To find a crystal among 10 films with (001) faces whose ionisation energy equals 7.96 eV within 0.08 eV, we calculated the ionisation energy candidate by candidate using PBE in Quantum ESPRESSO 7.5. Earlier calculations provide the mean nearest-neighbour distance for each candidate, and these values are collected in the following table.

```json
[
  {"candidate": "GeSnO4(001)", "crystal structure": "P2_1/c", "film": "5.1 Å", "mean nearest-neighbour distance (Å)": 1.864},
  {"candidate": "CaSe(001)", "crystal structure": "rock salt", "film": "17.9 Å", "mean nearest-neighbour distance (Å)": 2.951},
  {"candidate": "SiO2(001)", "crystal structure": "P4_12_12", "film": "5.3 Å", "mean nearest-neighbour distance (Å)": 1.576},
  {"candidate": "PbF2(001)", "crystal structure": "Pnma", "film": "11.5 Å", "mean nearest-neighbour distance (Å)": 2.397},
  {"candidate": "ZnWO4(001)", "crystal structure": "P2/c", "film": "5.0 Å", "mean nearest-neighbour distance (Å)": 1.816},
  {"candidate": "AgCl(001)", "crystal structure": "rock salt", "film": "5.6 Å", "mean nearest-neighbour distance (Å)": 2.740},
  {"candidate": "GeO2(001)", "crystal structure": "Pbcn", "film": "7.3 Å", "mean nearest-neighbour distance (Å)": 1.799},
  {"candidate": "HfTiO4(001)", "crystal structure": "P2/c", "film": "7.7 Å", "mean nearest-neighbour distance (Å)": 1.949},
  {"candidate": "CaSnO3(001)", "crystal structure": "Pnma", "film": "8.4 Å", "mean nearest-neighbour distance (Å)": 2.118},
  {"candidate": "HfO2(001)", "crystal structure": "P2_1/c", "film": "10.5 Å", "mean nearest-neighbour distance (Å)": 2.008}
]
```

The choice of candidates was guided by earlier results for films with (001) faces, in which a larger mean nearest-neighbour distance mostly goes together with a lower ionisation energy. We began with CaSe(001), for which the calculation yields 4.80 eV. The value falls short of the target, and we therefore selected SiO2(001), whose mean nearest-neighbour distance of 1.576 Å is smaller. Its calculation gives 7.93 eV. This candidate is accordingly the crystal in question, which brought the search to an end.